This search covers 10 crystals of three elements. The target formation energy is -1.566 eV/atom, with a tolerance of 0.050 eV/atom. One candidate at a time is calculated with SevenNet-0, using SevenNet.

For every candidate, the mean atomic mass is known beforehand. The following table gives it.

| candidate | structure | mean atomic mass (u) |
|---|---|---|
| ScBN2 | Amm2 | 20.9 |
| ScAlN2 | Fd-3m | 25.0 |
| LaCo2P2 | I4/mmm | 63.7 |
| TiNbN2 | P4/mmm | 42.2 |
| K5CuSb2 | R-3m | 62.8 |
| Mg2CdCu | Heusler | 56.1 |
| AgInTe2 | I-42d | 119.5 |
| Y2Ge2O7 | Fd-3m | 39.6 |
| HfSiSe4 | P-4m2 | 87.1 |
| HfNbFe4 | F-43m | 82.5 |

Among crystals of three elements, a higher mean atomic mass mostly goes with a higher formation energy. Earlier results show this. We use it to choose the next candidate. HfSiSe4 is the first candidate. It gives a formation energy of -0.540 eV/atom. This is above the target. A lower mean atomic mass should help. TiNbN2 has a mean atomic mass of 42.2 u, and its result is -1.355 eV/atom. A linear estimate from the last two results points to a mean atomic mass of about 30.6 u. The closest remaining candidate is ScAlN2, with 25.0 u. Its result is -1.537 eV/atom. This is within the tolerance of the target. This crystal is the one we were looking for.